At which biaxial strain in the (001) plane does the density of TiMoN (I4_1md) hit 7.159 g/cm³, within 0.003 g/cm³? We find out by running PBE calculations in VASP. Keep in mind that the calculations can only be done at -1.6, -0.8, 0, +0.8 and +1.6 %.

The first run, at +0.8 %, gives 7.124 g/cm³. So far the result is too low. We know that stretching a crystal usually lowers its density, so that points to 0 % as the next setting. It gives 7.159 g/cm³. The search ends here, since this is within the tolerance. Total: two runs.